The density of crystals that contain sulfur and selection of a candidate with the target value

A crystal with a density of 7.964 g/cm³, within 0.100 g/cm³, was searched for among 11 crystals that contain sulfur. To this end, the density was computed with the unnamed plane-wave code, using PBEsol, for one candidate at a time. The table below summarizes the mean atomic mass of the candidates, which was known prior to the search.

| candidate | structure | mean atomic mass (u) |
|---|---|---|
| Hg3Te2S | P3m1 | 148.17 |
| HfS | NiAs type | 105.28 |
| LiIn2AgS4 | I-4 | 59.09 |
| Ga2Cu2TeS3 | C2 | 61.29 |
| LiNiSO | P3m1 | 28.42 |
| BaTiS3 | P6_3/mmc | 56.28 |
| Mg4Te3S | Cm | 64.01 |
| Mn2NiS4 | C2/m | 42.40 |
| Cd2HgS3 | Imm2 | 86.93 |
| LuNbS4 | I4_1/a | 66.02 |
| Nb4MnS8 | P6_3/mmc | 52.54 |

Earlier results for crystals that contain sulfur show that those with a higher mean atomic mass mostly have a higher density. This trend was used to guide the choice of candidates.

For Ga2Cu2TeS3, the first candidate, the density was calculated as 5.048 g/cm³.

The result lay below the target. Accordingly, a candidate with a higher mean atomic mass was selected, namely HfS (105.28 u), which gave 10.607 g/cm³.

According to a linear estimate, the target corresponded to a mean atomic mass of about 84.37 u. The next candidate was Cd2HgS3 (86.93 u), which gave 5.795 g/cm³.

The search was ended without a match after three runs. From the results obtained and the rule used to guide the search, the wanted crystal would be expected to have a mean atomic mass between 86.93 u and 105.28 u, but none of the untried candidates falls within this interval. The closest value was found for Cd2HgS3, at 5.795 g/cm³.